Locating the share of Al replaced by Si at which Al2O3 (C2/m) reaches a target lattice parameter c

Search over share of Al replaced by Si for Al2O3 (C2/m). Goal: lattice parameter c 5.7016 Å ± 0.0100 Å. Each run uses PBEsol in VASP. The available settings are limited to 0, 8.33, 12.5 and 25 %.

Starting at 12.5 %, the calculation gives 5.7429 Å. Above target, direction not yet known. A second run at 25 % yields 5.8747 Å.

By a linear estimate the target lies at about 8.6 %. The next run is at the nearest available setting, 8.33 %: 5.7076 Å. This is within tolerance. The search ends.

All runs described above are listed below in the order performed.

```
share replaced (%)	c (Å)
12.5	5.7429
25	5.8747
8.33	5.7076
```